## Change in volume per atom of point defects in crystals that contain bismuth: locating a target value

Search among 9 point defects in crystals that contain bismuth for a change in volume per atom of 2.06 %, within 0.20 %. Each candidate is calculated separately with r2SCAN+rVV10, using VASP 6.6.1. Previous calculations provide the distance to the site's neighbours of all candidates. They are collected in the following table.

| candidate | crystal structure | defect | mean distance to neighbours (Å) |
|---|---|---|---|
| GeBi4Te7 | P-3m1 | Si-doped, cell of 36 atoms | 2.99 |
| GeBi2Se4 | R3m | Li-doped, cell of 28 atoms | 2.59 |
| Bi2SeO5 | Aem2 | Hf-doped, cell of 32 atoms | 2.06 |
| MgBi2O6 | P4_2/mnm | 25% As | 1.86 |
| GeBiSbS4 | R3m | Pb-doped, cell of 28 atoms | 2.90 |
| ScGeBiTe4 | R3m | Ga-doped, cell of 28 atoms | 3.25 |
| BiSb3Se6 | R3m | Si-doped, cell of 30 atoms | 2.78 |
| GaGe2BiTe5 | P3m1 | 20% Br | 3.28 |
| GeBi2Te4 | R-3m | 25% Hg | 3.21 |

Earlier results for point defects in crystals that contain bismuth show that those with a larger distance to the site's neighbours mostly have a larger change in volume per atom. This guides the choice of the next candidate. GeBi2Te4 with 25% Hg is calculated first and gives -2.06 %. The last result is too low, so the next candidate has a larger distance to the site's neighbours: GaGe2BiTe5 with 20% Br, with 3.28 Å. It gives 2.18 %. This crystal meets the target 2.06 % within the tolerance, so it is the one sought. The search ends after two runs.